The goal is the share of Pd replaced by Pt at which Pd4SiGe3 (I4mm) has a density of 12.7 g/cm³, to within 0.2 g/cm³. Each run uses PET-OMAD-S in UPET. Runs are possible only at 0, 25, 50, 75 and 100 %.

The first run, at 100 %, gives 13.8 g/cm³. The result is too high, and the first run sat at the edge of the range. So only one direction is left. Running 50 % gives 11.5 g/cm³. A straight line through the last two results points to 76 %. The nearest setting we can use is 75 %. It gives 12.7 g/cm³. The target is 12.7 g/cm³, and this result lies within the tolerance. We stop here.